Task: find which of 12 films with (100) faces that contain molybdenum has a surface energy of 3.81 J/m², within 0.07 J/m². The surface energy is calculated for one candidate at a time with MACE-MPA-0 in MACE. For each candidate, the mean nearest-neighbour distance from earlier calculations is as follows.

```
candidate       crystal structure    film  mean nearest-neighbour distance (Å)
WMoN2(100)                   Imm2   8.5 Å                                2.094
WMoSi4(100)                  C2/m   7.9 Å                                2.571
TaMoN2(100)                  Imm2   5.8 Å                                2.063
WMo(100)                     C2/m   8.9 Å                                2.698
Ti2Mo2CN3(100)               Imm2   7.2 Å                                2.059
NbW2Mo3(100)                 C2/m  19.0 Å                                2.715
TaWMo(100)                   Fmm2   4.8 Å                                2.654
W4Mo(100)                    C2/m  12.9 Å                                2.670
MoSiGe(100)                  Pnma   6.2 Å                                2.531
MoAs2(100)                   C2/m   7.9 Å                                2.582
WMoB2(100)                  I-4m2   7.8 Å                                2.065
TaMo2(100)                   Fmmm   4.8 Å                                2.665
```

Guiding rule, from earlier results for films with (100) faces that contain molybdenum: the mean nearest-neighbour distance and the surface energy mostly rise together, so a larger mean nearest-neighbour distance points to a higher surface energy.

Starting with WMoSi4(100), the calculated surface energy is 2.31 J/m². The result is too low. WMo(100), with a larger mean nearest-neighbour distance (2.698 Å), follows and gives 3.03 J/m². This is too low, so a crystal with a larger mean nearest-neighbour distance is next: NbW2Mo3(100), with 2.715 Å. It gives 3.81 J/m². The search ends here with this crystal. Total: three runs.